## Search for the strain along [010] under uniaxial stress that sets the minimum direct gap of ZrHfO4 (Pmmn)

This section searches for the strain along [010] under uniaxial stress that gives ZrHfO4 (Pmmn) a minimum direct gap of 6.13 eV, with a tolerance of 0.01 eV. All runs use HSE06@PBE, as implemented in GPAW. Before these calculations, all structures had been relaxed with PBE. The available settings are limited to 0, +1, +2 and +3 %.

At 0 %, the first run yields 6.22 eV.

With the extreme setting already giving too high a value, only settings in one direction are left to test. Next is +2 %, with a result of 6.13 eV.

The target value 6.13 eV is reached within the tolerance, which ends the search.